### Finding the biaxial strain in the (0001) plane that gives ZrSn4Se2S8 (P3m1) a target minimum direct gap

I look for the biaxial strain in the (0001) plane that gives ZrSn4Se2S8 (P3m1) a minimum direct gap of 1.07 eV, within 0.01 eV. Method: rev-vdW-DF2, run in Quantum ESPRESSO 7.5. The geometries come from an earlier PBE+D3(BJ) relaxation. I have no settings other than 0, +0.5, +1 and +1.5 % to work with.

I begin with 0 % and get 0.97 eV. Since the first run sat at an extreme setting and gave too low a value, only one direction is left to search. The next run used +1 %. It gave 1.04 eV.

A straight line through the last two runs reaches the target at about +1.43 %. The nearest setting available is +1.5 %, which gives 1.07 eV. This is close enough to 1.07 eV. The search ends after three runs.